Using UPET 0.3.1 with PET-OMAD-S, we determined which pressure brings the mean nearest-neighbour distance of WS3 (P6/mmm) to 2.306 Å, allowing a deviation of 0.003 Å. Runs are available at 0, 2, 4 and 6 GPa and at no other settings.

We began at 4 GPa, which yields 2.298 Å. Given that pressure usually brings the atoms closer together, and that the value found so far is too low, the search continues at 0 GPa. The result there is 2.327 Å. The last two values, joined by a straight line, point to about 2.9 GPa. Since 2 GPa is the closest available setting, it was used next and gives 2.311 Å. Neither 2 GPa nor 4 GPa, which are neighbours among the available settings, gives a result within the tolerance, although the target of 2.306 Å lies between the two. The closer is 2 GPa, at 2.311 Å. A straight-line estimate between the two results places the target at approximately 2.8 GPa.